We have 8 crystals that contain lanthanum and want one whose elastic constant C33 is 167.67 GPa, plus or minus 9.00 GPa. One candidate at a time, we calculate it with SevenNet-l3i5 in SevenNet.

The table below lists the volume per atom for every candidate, taken from earlier calculations.

```
candidate    structure  volume per atom (Å³)
LaScTaNbO8         I-4                  12.9
LaTiAl2O6        P-3m1                  11.6
LaAuPb          P6_3mc                  27.8
La3TiO6          P-62m                  20.5
La4FeRu3Si4      I-42m                  21.2
Ca3La3Pb2         R-3m                  33.3
La2ZnSiO6       P4/mmm                  11.5
La2TiRuO6       P4/mmm                  12.5
```

We can lean on what is known for crystals that contain lanthanum. There, those with a larger volume per atom have mostly shown a lower elastic constant C33, and this guides the choice.

1. First we calculate La2ZnSiO6. The result is 316.49 GPa.
2. Since that's too high, we look for a larger volume per atom. For La4FeRu3Si4 the volume per atom is 21.2 Å³, and the result is 62.67 GPa.
3. The result is below the target, so we pick a crystal with a smaller volume per atom, namely La2TiRuO6 at 12.5 Å³, and get 271.33 GPa.
4. We're over the target, so the next candidate should have a larger volume per atom. La3TiO6 has 20.5 Å³, and it comes out at 165.22 GPa.

That meets the target of 167.67 GPa within the tolerance, so this crystal is the answer. The search took four runs.